For PbS (rock salt), which share of Pb replaced by Sr brings the maximum zone-centre vibration frequency to 167.1 cm⁻¹, within 20.0 cm⁻¹? We calculate it with PET-OMAD-S, using UPET. Only 0, 25, 75 and 100 % are possible settings for a run here.

The first calculation is at 100 %, and it gives 216.3 cm⁻¹. The first run used an end of the available range and gave a value above the target. Only settings on one side remain, so 25 % is run next. It gives 204.4 cm⁻¹.

Right direction, too short a step. At 0 %, further on, we get 105.6 cm⁻¹. The two neighbouring settings 0 % and 25 % give results on either side of 167.1 cm⁻¹, and both are outside the tolerance. 25 % is the nearer of the two, with 204.4 cm⁻¹. If we connect the two results with a straight line, it meets 167.1 cm⁻¹ at about 16 %.